Calculations with SevenNet-l3i5, done in SevenNet 0.13.0, are used to find the share of In replaced by Al at which the density of YSc4In3N8 (Pm) comes to 5.49 g/cm³, within a tolerance of 0.08 g/cm³. For reference, the available settings are 0, 33.3, 66.7 and 100 %, and no others.

The search starts at 100 %, with a result of 4.39 g/cm³.

Since the first run already used the outermost setting and fell short, only one side of the range is left to try. With 66.7 %, the value comes out at 4.97 g/cm³.

A linear estimate based on the two most recent runs points to about 37 %. Running at the nearest setting, 33.3 %, gives 5.50 g/cm³.

This falls within the tolerance, so the search is complete.